Matching a set maximum zone-centre phonon frequency without LO shift within a group of crystals of two elements

Which of 12 crystals of two elements has a maximum zone-centre phonon frequency without LO shift of 376.1 cm⁻¹, within 10.0 cm⁻¹? The maximum zone-centre phonon frequency without LO shift is calculated for one candidate at a time, with r2SCAN in VASP.

The following table shows the mean nearest-neighbour distance for each candidate, taken from earlier calculations.

| candidate | mean nearest-neighbour distance (Å) |
|---|---|
| YCu (CsCl type) | 3.004 |
| BaHg (CsCl type) | 3.600 |
| Zr3Sn (Pm-3n) | 2.901 |
| Au2Sn (I4/mmm) | 2.787 |
| Si2Ge (Imm2) | 2.369 |
| Ca2Si (Pnma) | 3.027 |
| CdS (P6_3mc) | 2.547 |
| NiGe (Pnma) | 2.325 |
| V2Al (I4/mmm) | 2.566 |
| FeS2 (Pnnm) | 2.213 |
| InPt (CsCl type) | 2.847 |
| AlW (WC type) | 2.757 |

For crystals of two elements, earlier results link a larger mean nearest-neighbour distance with a lower maximum zone-centre phonon frequency without LO shift in most cases. The choice of the next candidate followed this rule.

The search begins with Ca2Si, which gives 269.6 cm⁻¹. This is too low. A crystal with a smaller mean nearest-neighbour distance is next. This is AlW, with a mean nearest-neighbour distance of 2.757 Å. It gives 380.5 cm⁻¹. The crystal meets the condition. The search took two runs.